Question: at what biaxial strain in the (001) plane does the volume per atom of HfPtSi (half-Heusler) reach 18.59 Å³, within 0.04 Å³? I answered this with PET-OMat-S calculations in UPET. There are no runs outside -1.2, 0, +1.2 and +2.4 %, so intermediate settings cannot be checked.

Starting at +2.4 % gives 19.33 Å³. The value so far is too high. Since stretching a crystal usually gives it more volume, the next setting to try is +1.2 %, which gives 19.07 Å³. Fitting a line through the last two results puts the target near -1.0 %. I ran the nearest setting, -1.2 %: 18.62 Å³. That is within the tolerance of the target, so the search stops here after three runs.